## Sr2PdO3 (Immm): finding the biaxial strain in the (100) plane that gives the wanted volume per atom

We want the volume per atom of Sr2PdO3 (Immm) to be 15.475 Å³, give or take 0.030 Å³. The setting we change is the biaxial strain in the (100) plane. Each run is an r2SCAN calculation in VASP. Keep the available settings in mind. They are -1.5, -0.75, 0, +0.75 and +1.5 %, and nothing in between.

First run: at 0 %, we get 15.149 Å³. The last value was too low. Since stretching a crystal usually gives it more volume, the right move is toward +1.5 %. The result there is 15.458 Å³. That is within the tolerance, so the search stops here.